For AlFeBi2O6 (R3), which biaxial strain in the (0001) plane gives a mean nearest-neighbour distance of 2.0312 Å within 0.0010 Å? Calculations with PET-OMat-S in UPET decide. Only the settings -2, -1, 0, +1 and +2 % are available for calculation.

First run, at -2 %: 2.0077 Å. It is known that stretching a crystal usually moves its atoms apart. With the value too low, the search moves to 0 %, which gives 2.0215 Å.

A straight line through the last two runs reaches the target at about +1.4 %. The nearest available setting is +1 %, which gives 2.0284 Å. The last step went the right way but not far enough, so +2 %, further on, is next. It gives 2.0351 Å. No setting meets the target. The neighbouring settings +1 % and +2 % give results on either side of 2.0312 Å, but neither lies within the tolerance. The closer is +1 %, with 2.0284 Å. Linear interpolation between the two results reaches the target at about +1.4 %.